The goal is a density of 7.95 g/cm³ for Pb4TeSe3 (C2/m), within 0.01 g/cm³. We look for the biaxial strain in the (100) plane that gives it. The runs use PET-MAD-S 1.6 in UPET. The catch is that runs exist for -0.75, 0, +0.75 and +1.5 % and for nothing in between.

Start with 0 %. The value comes out at 8.00 g/cm³. The value came out too high. What we know is that stretching a crystal usually lowers its density. So +1.5 % is the sensible next step. It gives 7.91 g/cm³. Use the last two points for a linear estimate. That gives about +0.83 %. The available setting nearest to it is +0.75 %, with 7.95 g/cm³. This meets the target 7.95 g/cm³ within the tolerance. No more runs are needed.